Out of 10 crystals that contain tin, I want one whose band gap comes to 0.916 eV within 0.070 eV. The calculations use PBEsol in SIESTA, and I do them for one candidate at a time. All structures used here had already been relaxed with r2SCAN.

The table below gives the known mean atomic mass of each candidate.

```
candidate,structure,mean atomic mass (u)
Hf2SnO6,Immm,64
Sr2Zr3SnO9,P4/mmm,47
Ni3Sn,P6_3/mmc,74
BaCaSn2O6,P4/mmm,51
Ag2Sn,Cmcm,111
SnC,zinc blende,65
Cd2Sn2BiSb3,C2,130
SiGe3SnPb2C,Amm2,99
SrSnS2,P2_1/c,68
CdSn2Pb3S6,Cmmm,97
```

Earlier results for crystals that contain tin show that those with a higher mean atomic mass mostly have a smaller band gap. This relation guides the choice among the candidates. The first calculation, for Hf2SnO6, gives a band gap of 1.854 eV. Since the result is above the target, I picked a crystal with a higher mean atomic mass: SiGe3SnPb2C, at 99 u. It gives 0.000 eV. The straight line through the last two results meets the target near a mean atomic mass of 82 u, so I ran Ni3Sn, whose mean atomic mass of 74 u is the closest left. It gives 0.000 eV. Below the target, so next comes SnC, whose mean atomic mass is lower at 65 u. It gives 0.920 eV. That is within tolerance of the target, so this is the crystal the search was for.